## Picking a crystal with a given band gap from crystals that contain lithium

Which of these 14 crystals that contain lithium reaches a band gap of 0.421 eV (within 0.100 eV)? We check one candidate after another with WC calculations in FLEUR. Before these calculations, all structures were relaxed with PBEsol. Known mean atomic mass of the candidates:

```
candidate            mean atomic mass (u)
LiNi2Sn (Heusler)                   60.76
SrLi4Se2I2 (P4/mmm)                 58.57
RbLiS (P4/nmm)                      41.49
NaLi2As (Heusler)                   27.95
LiF (rock salt)                     12.97
Li2Ag4GeSn (P4/mmm)                 79.59
Li2WPbO6 (P4/m)                     50.09
Li2CuBi (Heusler)                   71.60
LiHf2 (I4/mmm)                     121.31
Li8PbO6 (R-3)                       23.91
Li3Bi (P6_3/mmc)                    57.45
NaLi2Bi (Heusler)                   61.46
Li4Mg (C2/m)                        10.41
NaLiH2 (P4/mmm)                      7.99
```

To choose among the candidates, we lean on earlier results for crystals that contain lithium. In those, a higher mean atomic mass mostly came with a smaller band gap.

The first candidate, LiHf2, gives 0.000 eV.

That is too low, so we pick a crystal with a lower mean atomic mass next: Li2Ag4GeSn, whose mean atomic mass is 79.59 u. It gives 0.000 eV.

The result is below the target, so we move to a lower mean atomic mass and try Li2CuBi, at 71.60 u. It gives 0.000 eV.

Too low, so the next candidate should have a lower mean atomic mass. We take NaLi2Bi (61.46 u) and get 0.402 eV.

This is close enough to the target of 0.421 eV, so the search ends with this crystal after four runs.